## TiC (rock salt): share of Ti replaced by Nb required for a given density of states near the Fermi level

For TiC (rock salt), the density of states near the Fermi level is to be brought to 0.250 states/eV per atom, within 0.009 states/eV per atom, by choice of share of Ti replaced by Nb. Each run is a calculation with PBEsol in VASP. Admissible settings: 0, 25, 50 and 75 %. No intermediate values can be computed.

The first run, at 0 %, gives 0.161 states/eV per atom. The first run lies at a limit of the range, and its result is too low. Only one direction is left. The run at 50 % gives 0.315 states/eV per atom.

From the last two runs, a straight line puts the target near 29 %. Taking the closest setting, 25 %, gives 0.249 states/eV per atom. The deviation from the target 0.250 states/eV per atom is within the tolerance. The search ends here.